# Tuning the mean nearest-neighbour distance of Ti2Ta2NbC5 (R3m) by strain along [0001] under uniaxial stress

At which strain along [0001] under uniaxial stress does the mean nearest-neighbour distance of Ti2Ta2NbC5 (R3m) come to 2.1800 Å, within 0.0005 Å? I used PBEsol calculations in VASP to find out. Only the settings -3, -2, -1 and 0 % are open to calculation here.

The first run, at 0 %, gives 2.1871 Å. The current value is too high. From physics, stretching a crystal usually moves its atoms apart. The next setting is therefore -2 %, and there the value is 2.1799 Å. This is within the tolerance, so I ended the search here.